**Finding the biaxial strain in the (001) plane that gives Ga2In4As3P3 (Cm) the wanted mean nearest-neighbour distance**

The aim here is to find the biaxial strain in the (001) plane at which Ga2In4As3P3 (Cm) has a mean nearest-neighbour distance of 2.4884 Å, within 0.0007 Å. The calculations use PET-MAD-S 1.6 in UPET. Runs exist for -1.5, -1, -0.5 and 0 % and for no other settings.

Starting at 0 %, we get 2.5027 Å.

The value so far is too high. Since stretching a crystal usually moves its atoms apart, the next setting to try is -1 %, which gives 2.4932 Å.

From the last two runs, a linear estimate gives roughly -1.51 %. The next run is at -1.5 %, the nearest available, and gives 2.4880 Å.

That result is within the tolerance, which ends the search.